Which of 10 crystals of three elements has a band gap of 3.286 eV, within 0.100 eV? Calculations with G0W0@PBE in VASP, one candidate at a time, can find out. Structural relaxation was done beforehand, with PBE+D3(BJ). Already on hand for all candidates is the mean atomic mass, given below.

```
candidate       mean atomic mass (u)
SnPbI6 (R3)                   135.91
HfSeS (R3m)                    96.51
ZrBrN (Pmmn)                   61.71
CrWO6 (Pm)                     41.48
Hf3SeS5 (P3m1)                 86.08
WTeS (P6_3mc)                 114.50
CrMoO6 (Pm)                    30.49
Ga2SeS (P3m1)                  62.62
MgGeO3 (P4mm)                  28.99
Mg2AsBr (R3m)                  50.86
```

A useful pattern holds for crystals of three elements in earlier results: a higher mean atomic mass mostly comes with a smaller band gap.

Starting with Hf3SeS5, the calculation gives 1.216 eV. Below the target, then. Next in line is MgGeO3, chosen for its lower mean atomic mass of 28.99 u, and it gives 3.329 eV. This crystal fits, and the search ends here.